In this exercise, the effective electron mass of 11 crystals that contain boron is calculated one at a time with r2SCAN in the unnamed code until one comes within 0.01 mₑ of 0.63 mₑ.

Before starting, look at the minimum direct gap of the candidates, which earlier calculations provide:

```
candidate	structure	minimum direct gap (eV)
Cu2B2SeS3	C2	1.8
RbBF4	Cmcm	8.5
Li2InBS4	I-4	3.5
BSb	zinc blende	2.9
B3SbAsP	P3m1	1.6
B7Sb2As2P3	R3m	1.5
GaB4As5	Cm	1.0
GaB2P3	P3m1	1.5
Ga2InBN4	P3m1	1.3
YAlBN3	P3m1	2.3
K2InBO4	F-43m	2.7
```

The choice is guided by earlier results for crystals that contain boron, where a larger effective electron mass is mostly found together with a larger minimum direct gap.

As a first candidate, Ga2InBN4 gives 0.20 mₑ.

Since the result is too low, we pick a crystal with a larger minimum direct gap, namely RbBF4 (8.5 eV), and get 0.63 mₑ.

Since the result lies within the tolerance, the search is over and this crystal is the one sought.